The workflow varies the biaxial strain in the (100) plane for ZrTi3Si4 (Pm). It stops when the calculated density is within 0.01 g/cm³ of 4.59 g/cm³. All runs use PET-OMAD-S in UPET. Only the settings 0, +1, +2 and +3 % are available for runs.

The search starts at +1 %. The result is 4.65 g/cm³. The current value is too high. It is known that stretching a crystal usually lowers its density. The search therefore moves to +2 %, which gives 4.59 g/cm³. The result is close enough to the target. The search finishes after two runs.